For Zr3HfO8 (P-4m2), we need the strain along [001] under uniaxial stress at which its band gap comes to 3.950 eV within 0.010 eV. We find it with PBE runs in Quantum ESPRESSO. The available settings are -3, -2, -1 and 0 %, and runs are limited to these.

The first run, at -3 %, gives 3.844 eV.

Because the first run already sat at one end of the range and came out too low, the search can only move to one side. With -2 %, the result is 3.950 eV. That is close enough to the target of 3.950 eV, and the search stops here.